The aim was to find, among 15 crystals of space group P4/mmm that contain tungsten, one whose elastic constant C11 is 316.20 GPa to within 10.00 GPa. I used MACE-MPA-0 in MACE and calculated one candidate at a time.

The table below lists the formation energy of each candidate, taken from earlier calculations.

```
candidate  formation energy (eV/atom)
TiCo6W                        -0.1856
NbWMo2                        -0.0946
Ta4WMo5                       -0.1679
TaVW2                         -0.0427
TaWC2                         -0.1986
Ta3Ru5W2                      -0.1269
Nb3W                          -0.0135
CoPtW6                         0.1142
Co2AgW                         0.4697
TaAl5CuW                      -0.1614
CoNiW2                         0.2185
PtIrW6                         0.0191
RuWN2                          0.3419
VWN2                          -0.5004
TaW2Mo                        -0.0780
```

I relied on a trend seen in earlier results for crystals of space group P4/mmm that contain tungsten: where the formation energy is higher, the elastic constant C11 mostly falls.

For the first candidate, Nb3W, the elastic constant C11 is 347.25 GPa. That is too high, so I turned next to a crystal with a higher formation energy: PtIrW6, whose formation energy is 0.0191 eV/atom. It gives 349.56 GPa. Here the result for PtIrW6 went against the rule of thumb, away from the target. Since the formation energy does not settle it, the search continues. Since the result is too high, the next candidate has a higher formation energy. I chose CoPtW6 (0.1142 eV/atom), which gives 311.81 GPa. This crystal is the one I was looking for.